I wanted to find which of 9 crystals of space group P4/mmm has a density of states near the Fermi level of 0.80 states/eV per atom, within 0.03 states/eV per atom, calculating the density of states near the Fermi level for one candidate at a time with GAM in VASP. I start from the mean nearest-neighbour distance of the candidates, which earlier calculations have already determined. The values are listed below.

\begin{tabular}{lr}
\hline
candidate & mean nearest-neighbour distance (Å) \\
\hline
VIr & 2.6649 \\
Al3Ni2Pt & 2.5340 \\
Ba2TaFeO6 & 2.1698 \\
TiAl3Ni2 & 2.5470 \\
HfIr & 2.8449 \\
Ti2CuRu & 2.6749 \\
TaAl3Ni2 & 2.5522 \\
NiPt2Sn & 2.8005 \\
NbAl3Ni2 & 2.5510 \\
\hline
\end{tabular}

To choose among the candidates, I rely on earlier results for crystals of space group P4/mmm, which show that those with a larger mean nearest-neighbour distance mostly have a higher density of states near the Fermi level.

I started with Al3Ni2Pt and obtained 0.39 states/eV per atom. Since the value falls short of the target, I took NiPt2Sn, whose mean nearest-neighbour distance is larger at 2.8005 Å. The result was 0.46 states/eV per atom. To bring the value up, I picked HfIr, with a larger mean nearest-neighbour distance (2.8449 Å), and got 0.80 states/eV per atom. That matches the target of 0.80 states/eV per atom within the tolerance, so this is the crystal I was after.